# Density of PtRu3 (R-3m) as a function of strain along [1-100] under uniaxial stress: locating a target value

Using MACE with MACE-MPA-0, a series of runs is made to locate the strain along [1-100] under uniaxial stress at which the density of PtRu3 (R-3m) matches 14.47 g/cm³ to within 0.01 g/cm³. The available runs are restricted to -4.5, -3, -1.5 and 0 %.

A first calculation at 0 % returns 14.37 g/cm³. It is known that stretching a crystal usually lowers its density. With the present value too low, the search therefore moves to -1.5 %, which returns 14.47 g/cm³. That lies within tolerance of the target of 14.47 g/cm³, and the search stops after two runs.